Task: among 8 crystals that contain sulfur, find one with a minimum direct gap of 1.98 eV ± 0.09 eV. Candidates are calculated one by one with LAK in VASP. Prior to these calculations, all structures had been relaxed with r2SCAN. For every candidate the mean atomic mass is known beforehand. It is given below.

| candidate | structure | mean atomic mass (u) |
|---|---|---|
| Cu2HgSnS4 | I-42m | 71.8 |
| NaLiTa2S6 | Amm2 | 58.4 |
| Cd5PbSe3S3 | Cm | 91.9 |
| K2Na2H4SeS3 | Cm | 25.3 |
| ZnS | P6_3mc | 48.7 |
| Zn2CdHg3S6 | P3m1 | 86.4 |
| Na3AsS4 | I-42m | 34.0 |
| Cd7Se3S4 | R3m | 82.3 |

Previous results show that, for crystals that contain sulfur, the mean atomic masses and minimum direct gaps mostly move in opposite directions: a higher mean atomic mass goes with a smaller minimum direct gap. The choice was made accordingly.

The search begins with Zn2CdHg3S6, which gives 0.89 eV.

To raise the value, NaLiTa2S6 is calculated (mean atomic mass 58.4 u, lower): 2.03 eV.

With this result the search ends, since this crystal is the one being looked for.